Our aim is a volume per atom of 15.69 Å³ for PdPt3Si2Ge2 (Pm), within 0.01 Å³. The setting to vary is the strain along [001] under uniaxial stress, and each run is a PET-MAD-S 1.6 calculation in UPET 0.3.1. Runs can be done at -0.8, 0, +0.8 and +1.6 %, but not at any setting in between or beyond.

The search begins at 0 %, with a result of 15.73 Å³. The current result is too high. Given that stretching a crystal usually gives it more volume, the setting −0.8 % is the sensible next step, and it yields 15.69 Å³. That meets the target of 15.69 Å³. The search is complete after two runs.